# Tuning the volume per atom of Ni7Si4 (P-6m2) by varying the biaxial strain in the (0001) plane

The task is to find the biaxial strain in the (0001) plane at which Ni7Si4 (P-6m2) has a volume per atom of 10.98 Å³, within 0.01 Å³. For this, calculations are made with LDA in CP2K 2026.2. Calculations can be run only at the following settings: -0.5, 0, +0.5 and +1 %.

The first run is made at 0 %, and a value of 10.82 Å³ is obtained. The result obtained so far is too low. This can be corrected by using the fact that stretching a crystal usually gives it more volume. On that basis +1 % is chosen, giving 10.97 Å³. With 10.97 Å³ at +1 %, the target of 10.98 Å³ is met, after two runs in total.